## Search for a target transverse speed of sound among crystals that contain ruthenium

Among 11 crystals that contain ruthenium, the one with a transverse speed of sound of 3.348 km/s, within 0.070 km/s, is sought. Candidates are calculated one after another with PET-MAD-S 1.6, using UPET 0.3.1. The candidates and their known mean atomic mass are listed below.

```
candidate,structure,mean atomic mass (u)
Ru2SnSeS2,Pc,77.32
ScRuB,P-62m,52.28
AlCuRu2,Heusler,73.17
In2Ru,P4/mmm,110.24
Ti2AlRu,P3m1,55.95
Ru3WO8,Pmmm,51.25
RuMoN2,Pnnm,56.26
Sc3CuRu2,P-3m1,66.76
Ru2SiGe,Heusler,75.71
AuRu,WC type,149.02
Ta2NbRu4W,P4mm,130.37
```

In selecting candidates, use was made of the observation that crystals that contain ruthenium with a higher mean atomic mass mostly have a lower transverse speed of sound, according to earlier results.

1. The search begins with ScRuB, which gives 3.793 km/s.
2. This result is too high, so a crystal with a higher mean atomic mass is taken next: Ru2SiGe, with 75.71 u. It gives 3.529 km/s.
3. To lower the result, a candidate with a higher mean atomic mass is selected: Ru2SnSeS2 (77.32 u), giving 3.363 km/s.

This crystal is therefore the one sought.